For HfSnO4 (R-3m), the lattice parameter c should come to 18.102 Å, within 0.010 Å. Calculations with vdW-DF-cx in SIESTA determine the pressure needed. Calculations are available only at the following settings: 0, 2.5, 5 and 7.5 GPa.

The first run, at 0 GPa, gives 18.317 Å. The value so far is too high. Since pressure usually shortens the lattice parameters, the next run moves to 2.5 GPa, which gives 18.240 Å. A straight line through the last two runs reaches the target at about 7.0 GPa. The nearest available setting is 7.5 GPa, which gives 18.098 Å. That falls within the tolerance, which ends the search. It took three runs in total.